This page records a search among 14 crystals that contain silicon for a Debye temperature of 554.9 K (tolerance 20.0 K). Each candidate was calculated individually with PBEsol as implemented in the unnamed plane-wave code.

The following table gives the previously known mean atomic mass for every candidate.

| candidate | structure | mean atomic mass (u) |
|---|---|---|
| Ag2SiSe3 | Cmc2_1 | 80.1 |
| HfTa2SiC4 | P3m1 | 77.1 |
| Fe8Si7Ge | R3 | 44.7 |
| TaNi6Si4 | P-6m2 | 58.7 |
| MnAl2Si | P6_3/mmc | 34.2 |
| W2MoSi4Ge2 | Fmm2 | 80.1 |
| Mg2SiGeAs4 | I-4 | 56.1 |
| SiSn | Pmm2 | 73.4 |
| Si2Sn | Cm | 58.3 |
| Ti2PdSi2 | P4/mbm | 51.7 |
| SiGePb6O2 | P4/mmm | 137.6 |
| Re2SiGe | P2_1 | 118.3 |
| CdSiAs2 | I-42d | 72.6 |
| SrCdSi | P-6m2 | 76.0 |

The selection is guided by earlier results for crystals that contain silicon: in these, a higher mean atomic mass mostly goes with a lower Debye temperature.

1. For Fe8Si7Ge, the first candidate, the calculated Debye temperature is 682.8 K.
2. The value lies above the target. CdSiAs2, whose mean atomic mass is higher at 72.6 u, is therefore calculated next and gives 292.0 K.
3. Linear estimate from the last two points: target at a mean atomic mass of about 53.8 u. Closest remaining candidate: Ti2PdSi2, at 51.7 u. Result: 566.8 K.

The search ends with Ti2PdSi2, whose value of 566.8 K meets the target. In total, three runs were needed.